# Crystal selection by density among crystals of two elements

Among 8 crystals of two elements, a crystal with a density of 8.14 g/cm³ (tolerance 0.20 g/cm³) is sought. Each candidate is calculated separately with PET-OMat-S in UPET 0.3.1.

For guidance, the previously known mean atomic mass of each candidate is listed.

| candidate | mean atomic mass (u) |
|---|---|
| PbSe2 (Fd-3m) | 122 |
| PdSn (CsCl type) | 113 |
| CeS (rock salt) | 86 |
| LiCu (R-3m) | 35 |
| Ag3Rh (Cu3Au type) | 107 |
| Al2Cu (P4/mmm) | 39 |
| PdPt5 (P-6m2) | 180 |
| CrTe (NiAs type) | 90 |

The choice is guided by earlier results for crystals of two elements: in these, the density is mostly higher where the mean atomic mass is higher. The search begins with PdPt5, which gives 19.15 g/cm³. The value is too high. CrTe, with its lower mean atomic mass of 90 u, is calculated next and yields 6.40 g/cm³. Linear estimate: target at mean atomic mass ≈ 102 u. Nearest remaining candidate: Ag3Rh, mean atomic mass 107 u. Result: 10.54 g/cm³. Outcome: no match. Expected range of mean atomic mass, derived from the results so far and the search rule: 90 u to 107 u. Untried candidates within this range: none. Closest computed value: 6.40 g/cm³, for CrTe. Runs performed: three runs.